Using vdW-DF-C09 in SIESTA 5.4.2, we calculate the net spin moment per atom of one candidate after another from 10 crystals that contain strontium until one comes within 0.03 μB of 0.33 μB.

Each candidate's volume per atom, known from earlier work of this kind, is given in the table that follows.

```json
[
  {"candidate": "Sr2HfRuO6", "structure": "C2/m", "volume per atom (Å³)": 12.79},
  {"candidate": "SrFeCO2", "structure": "P4/mmm", "volume per atom (Å³)": 11.53},
  {"candidate": "Sr2Fe2S2OF2", "structure": "I4/mmm", "volume per atom (Å³)": 15.52},
  {"candidate": "Sr2IrS2O2", "structure": "Imm2", "volume per atom (Å³)": 18.17},
  {"candidate": "SrFeO3", "structure": "cubic perovskite", "volume per atom (Å³)": 10.93},
  {"candidate": "SrRuO3", "structure": "Imma", "volume per atom (Å³)": 12.04},
  {"candidate": "Sr3VO4", "structure": "Pm-3m", "volume per atom (Å³)": 15.19},
  {"candidate": "SrCo2P2", "structure": "I4/mmm", "volume per atom (Å³)": 15.92},
  {"candidate": "SrRuO3", "structure": "cubic perovskite", "volume per atom (Å³)": 12.07},
  {"candidate": "SrCoO3", "structure": "cubic perovskite", "volume per atom (Å³)": 10.83}
]
```

Since earlier results for crystals that contain strontium show the net spin moment per atom mostly to be smaller when the volume per atom is larger, the candidates are chosen with this in mind.

For the first candidate, Sr2IrS2O2, the net spin moment per atom comes out at 0.00 μB. The result is below the target. We therefore move to a smaller volume per atom and take Sr3VO4 (15.19 Å³), which gives 0.00 μB. Since the value falls short of the target, the next candidate should have a smaller volume per atom. This is SrRuO3 (Imma), at 12.04 Å³, which yields 0.34 μB. This is the crystal that was sought, so the search stops after three runs.